## Matching a wanted change in volume per atom in LiCl (rock salt) by changing the pressure

I search for the pressure that gives LiCl (rock salt) a change in volume per atom of -6.7 %, within 0.4 %. The runs use r2SCAN in VASP. Keep in mind that the setup allows 1.5, 3, 4.5 and 6 GPa and nothing else.

My first run is at 4.5 GPa. It gives -9.5 %. The value lies below the target. To find the direction, I add a run at 6 GPa, which gives -11.8 %. From the last two runs, a linear estimate gives about 2.7 GPa. The nearest available setting is 3 GPa, and there I get -6.8 %. It falls within the tolerance, which ends the search after three runs.